Finding a crystal with a given work function among films that contain calcium

In this example we search among 11 films that contain calcium. The goal is a work function of 3.132 eV, within 0.070 eV. We run PBE calculations in the unnamed code, one candidate after another. For each candidate, the mean nearest-neighbour distance has been calculated before. These values are collected below.

| candidate | crystal structure | film | mean nearest-neighbour distance (Å) |
|---|---|---|---|
| BaCaZr2Si4(010) | – | 8 Å, Ba at the surface | 2.67 |
| Ca3Cu2Cl2O4(101) | I4/mmm | 3.8 Å | 2.18 |
| BaCaGa4P4(11-20) | P-3m1 | 5.9 Å | 2.48 |
| CaSiGe(11-20) | R3m | 11.8 Å | 2.63 |
| CaMn5S6(100) | C2/m | 16.6 Å | 2.50 |
| CaCoCu4O6(100) | – | 8 Å, Ca at the surface | 1.92 |
| BaCa5(010) | C2/m | 12.0 Å | 3.94 |
| CaLaCu4Ge4(010) | C2/m | 6.3 Å | 2.57 |
| SrCa5(100) | C2/m | 13.0 Å | 3.86 |
| Ca4P2O(100) | I4/mmm | 6.8 Å | 2.52 |
| CaEu(11-20) | WC type | 7.8 Å | 3.83 |

For films that contain calcium, a larger mean nearest-neighbour distance mostly goes with a smaller work function. Earlier results show this. It helps us pick the next candidate.

The search starts at CaEu(11-20). There the work function is 2.629 eV. This falls short of the target. Next we look for a smaller mean nearest-neighbour distance. We take BaCaZr2Si4(010), whose mean nearest-neighbour distance is 2.67 Å. It yields 2.842 eV. The target is higher than this. We move to a crystal with a smaller mean nearest-neighbour distance. That is BaCaGa4P4(11-20), at 2.48 Å. The result is 3.901 eV. A linear estimate from the last two results places the target near a mean nearest-neighbour distance of 2.62 Å. The closest remaining candidate is CaSiGe(11-20), at 2.63 Å, giving 3.109 eV. This crystal is the one we wanted. The search ends after four runs.